Among 11 crystals that contain silicon, which one has a mean nearest-neighbour distance of 2.86 Å to within 0.03 Å? We calculate the mean nearest-neighbour distance with PW91 in SIESTA, taking one candidate at a time. The known values of the mean atomic mass for all candidates are collected in the table below.

```
candidate  structure  mean atomic mass (u)
Ti3SiO8         C222                  25.0
HfSi            Cmmm                 103.3
SiO2          P6_222                  20.0
SiSn6Pb5          P1                 148.0
Co2PtSi6        Immm                  53.5
SiGe           P-3m1                  50.4
SiC          WC type                  20.0
Si3Sn           P3m1                  50.7
CrSi2       fluorite                  36.1
CdSiSbN         P3m1                  69.1
Ir2SiGe       Pmn2_1                 121.3
```

To guide the choice, we rely on earlier results for crystals that contain silicon: in these, a higher mean atomic mass is mostly found together with a larger mean nearest-neighbour distance.

The first candidate is SiO2. Its mean nearest-neighbour distance is 1.63 Å. Too low. Following the rule of thumb, we move to a higher mean atomic mass and calculate SiSn6Pb5 (148.0 u), which gives 2.86 Å. With this value inside the tolerance, the search is complete after two runs, and this crystal is the one sought.